# Finding the biaxial strain in the (0001) plane that gives AlAgO2 (P6_3/mmc) a chosen minimum direct gap

The question is which biaxial strain in the (0001) plane brings the minimum direct gap of AlAgO2 (P6_3/mmc) to 4.071 eV, within 0.020 eV. Calculations with G0W0@PBEsol in VASP 6.6.1 answer it. Structure relaxation used a different method: PBEsol. The set of possible settings is limited to 0, +1.5, +3 and +4.5 %.

The search starts at 0 %. The result is 4.009 eV. The first setting lay at the edge of the range. The resulting value was too low. The search could only continue in one direction. It continued with +3 %. The value there is 4.140 eV.

Fitting a straight line to the last two points puts the target at about +1.4 %. The run at +1.5 %, the nearest option, gives 4.112 eV. The results for 0 % and +1.5 % straddle 4.071 eV. These settings are neighbours. Neither result is close enough. +1.5 % gives the nearest value, 4.112 eV. A straight line between the two results meets the target near +0.9 %.